# The pressure at which Zn2TeSe (P3m1) reaches the wanted density

In this part we want to find the pressure at which the density of Zn2TeSe (P3m1) reaches 5.62 g/cm³, within 0.03 g/cm³. To answer this we ran calculations with MACE-MPA-0 in MACE. Only the settings 0, 2, 4, 6 and 8 GPa were possible for the runs.

We started at 2 GPa and got 5.45 g/cm³. Since pressure raises the density and our value was too low, it made sense to try 4 GPa next. That run gave 5.62 g/cm³. That does it. 4 GPa gives 5.62 g/cm³, and we reached the target of 5.62 g/cm³ in two runs.